# CdSiAsP (Cc): the share of Si replaced by Ge that gives a wanted mean nearest-neighbour distance

We searched for the share of Si replaced by Ge that brings the mean nearest-neighbour distance of CdSiAsP (Cc) to 2.3923 Å within 0.0030 Å, using r2SCAN in VASP. We can run at 0, 25, 50, 75 and 100 % and at no other setting.

The run at 100 % comes first and gives 2.4203 Å. Since the first run was already at an end of the range and came out too high, all remaining settings lie on one side. 50 % is next and gives 2.3703 Å. From a straight line through the last two runs, the estimate is 72 %. The run at 75 %, nearest to it, gives 2.3942 Å. The target, 2.3923 Å, is met within tolerance, and the search ends.